### A target density among crystals that contain zirconium

Below, 13 crystals that contain zirconium are examined one at a time until one has a density within 0.1 g/cm³ of 4.8 g/cm³. Each density is calculated with MACE-MPA-0+D3(BJ) in MACE. Each candidate's mean atomic mass is known in advance and appears in the table below.

| candidate | mean atomic mass (u) |
|---|---|
| BaSrZrHfO6 (I-4) | 59 |
| Zr2GeSnO8 (I-42m) | 42 |
| ZrHfSe4 (P2/m) | 98 |
| Ba2Zr3HfSn2O12 (Cm) | 58 |
| Zr2TiSiO8 (I-4m2) | 32 |
| Zr4BiSb3O14 (R-3m) | 53 |
| Ba3Zr2TiO9 (P-3m1) | 52 |
| BaNaZrBiO6 (P4_2/mmc) | 56 |
| ZrTiGe2O8 (P2) | 34 |
| ZrHfSi2O8 (I-4) | 38 |
| Zr2Hf3Se7S3 (P3m1) | 91 |
| ZrHfS6 (Pm) | 58 |
| Zr2HfTiSO7 (C2) | 46 |

Among crystals that contain zirconium, a higher mean atomic mass has mostly gone with a higher density in earlier results. We use this to pick the next candidate.

We start with Zr4BiSb3O14. Its density is 6.3 g/cm³. The result lies above the target, so the search moves to a lower mean atomic mass. Zr2TiSiO8, at 32 u, gives 4.5 g/cm³. Too low. Moving to a higher mean atomic mass, the search takes Zr2GeSnO8, at 42 u, which returns 6.3 g/cm³. A linear estimate from the last two results points to a mean atomic mass of about 34 u. The closest candidate left is ZrTiGe2O8, at 34 u. It gives 4.8 g/cm³. The search therefore ends with this crystal.